The task here is to find the thickness of a film with (101) faces that brings the mean nearest-neighbour distance of Zr2Fe (I4/mcm) to 2.4282 Å, with a tolerance of 0.0060 Å. The answer comes from calculations with r2SCAN using the unnamed code. Calculations are available only at the following settings: 4.2, 6.3, 8.3 and 10.4 Å.

Our starting point is 10.4 Å, which gives 2.5526 Å. Since the first run already sat at one end of the range of settings and its value was too high, the remaining candidates all lie on one side of it. Of these, 8.3 Å comes next, and it gives 2.5206 Å. The change was in the right direction but not large enough. So we move further, to 6.3 Å, which gives 2.4999 Å. Since the last step helped but did not go far enough, the next run is at 4.2 Å. It gives 2.4319 Å. The result lies within the tolerance, so no further runs are needed.